For 13 crystals that contain magnesium, the elastic constant C12 is not yet known. The crystal that reaches 84.46 GPa, within 4.00 GPa, is located by calculating the candidates successively with MACE-MPA-0 in MACE.

The formation energy of each candidate, known from earlier calculations, is listed in the table below.

| candidate | structure | formation energy (eV/atom) |
|---|---|---|
| Mg2GeO4 | I-42d | -2.4469 |
| Mg6Te5Se | P3m1 | -0.9499 |
| Mg2ZrO4 | spinel | -3.0550 |
| MgZn2HgO4 | P3m1 | -1.5156 |
| SrMgCuBi2 | P3m1 | -0.3264 |
| Mg2CdAs2 | P-4m2 | -0.3667 |
| BaCaMg2O4 | P4/mmm | -2.5203 |
| Mg2Hf | cubic Laves | 0.2159 |
| MgCo6Si6 | P6/mmm | -0.4249 |
| MgO | wurtzite | -2.7620 |
| Mg2InAgS4 | I-42m | -0.9308 |
| Mg2CuO3 | P-3m1 | -2.0101 |
| Mg2Zn2SnO5 | R3m | -1.9149 |

The selection is guided by a trend found earlier for crystals that contain magnesium: those with a higher formation energy tend to have a lower elastic constant C12.

For Mg2ZrO4, the first candidate, the calculation yields 105.35 GPa. The value lies above the target. The search therefore turns to BaCaMg2O4, whose formation energy of -2.5203 eV/atom is higher, and obtains 104.12 GPa. A higher formation energy is called for, as the last value was too high. For Mg2GeO4, with a formation energy of -2.4469 eV/atom, the calculation gives 84.99 GPa. The search thus ends with this crystal, whose value matches the target of 84.46 GPa within the tolerance.